## Finding the share of Si replaced by Ge that gives VW2Si6 (C2/m) a chosen volume per atom

Our question is at what share of Si replaced by Ge the volume per atom of VW2Si6 (C2/m) reaches 13.5 Å³, allowing a tolerance of 0.1 Å³. To answer it, we run calculations with MACE-MPA-0 in MACE 0.3.16. Only 0, 33.3, 50, 83.3 and 100 % are available as settings for the runs, and any answer must be chosen from among them.

To get started, we calculate at 0 % and obtain 13.3 Å³. Since the first run sat at the edge of the available settings and its value was too low, all remaining candidates lie on one side. Of these, 50 % comes next, and it gives 14.2 Å³.

Since the results at 0 % and 50 % fall on either side of the target, we try 33.3 %, a setting between the two, and get 13.9 Å³. No setting hits the target 13.5 Å³ within the tolerance. It lies between the results for 0 % and 33.3 %, two neighbouring settings, and 0 % is the nearer of them, with 13.3 Å³. A straight line between those two results would meet the target at about 11 %.